The question here is which of 9 films with (110) faces that contain tin has an electron affinity of 3.4 eV to within 0.1 eV. We calculate the electron affinity candidate by candidate with HSE06, using VASP 6.6.1. Before the calculations reported here, each structure was relaxed with PBE. We start from the band gap values of the candidates, which earlier calculations have already provided.

| candidate | crystal structure | film | band gap (eV) |
|---|---|---|---|
| ScAuSn(110) | half-Heusler | 4.6 Å | 0.758 |
| SiGeSn2(110) | Imm2 | 12.4 Å, H-capped | 1.140 |
| TiSnS4(110) | Imma | 7.6 Å | 1.397 |
| ZnSnSb2(110) | I-42d | 4.5 Å | 1.054 |
| GeSnO4(110) | I4_1md | 4.7 Å | 3.514 |
| Sn4PbTe5(110) | I4/mmm | 6.4 Å | 1.101 |
| MgSnAs2(110) | I-42d | 8.7 Å | 1.478 |
| MgSnPb4S6(110) | P2/m | 10.8 Å | 1.177 |
| TiSnO4(110) | I4_1md | 9.5 Å | 3.864 |

Earlier work on films with (110) faces that contain tin shows that their band gap and electron affinity mostly rise together: a larger band gap tends to mean a larger electron affinity. This informs our choice. First in line is GeSnO4(110). Its electron affinity is 5.9 eV. To bring the result down, we pick a crystal with a smaller band gap, namely ScAuSn(110) (0.758 eV), and obtain 3.4 eV. This meets the target of 3.4 eV within the tolerance, so the search ends with this crystal.